Which of 14 crystals that contain indium has an effective electron mass of 0.278 mₑ, within 0.010 mₑ? The effective electron mass is calculated with LDA in Quantum ESPRESSO, one candidate at a time. For each candidate, the minimum direct gap from earlier calculations is given in the table below.

| candidate | structure | minimum direct gap (eV) |
|---|---|---|
| YScInN3 | Imm2 | 1.422 |
| Al4GaInN6 | P3m1 | 1.552 |
| YInAg2Te4 | I-4 | 1.061 |
| ScIn3O6 | R3 | 2.373 |
| ScGa2InO6 | R3 | 3.221 |
| AlInAsP | P3m1 | 0.796 |
| InAsO4 | Cmcm | 1.924 |
| Al3GaIn2N6 | P3m1 | 2.170 |
| AlIn7As2P6 | Pm | 0.528 |
| Al3InN4 | Pm-3m | 3.315 |
| ScInN2 | P3m1 | 1.559 |
| InB2N3 | P3m1 | 0.546 |
| Y3AlGaIn3N8 | Cm | 1.191 |
| GaIn7As2P6 | Pm | 0.328 |

For crystals that contain indium, a larger effective electron mass has mostly been found together with a larger minimum direct gap in earlier results, and candidates are chosen on this basis.

The first candidate is GaIn7As2P6, and its effective electron mass comes out as 0.030 mₑ.

The value falls short of the target. Next, ScIn3O6 is chosen for its larger minimum direct gap (2.373 eV), and 0.278 mₑ is obtained.

The search is ended here, since this crystal is the one sought. It was found after two runs.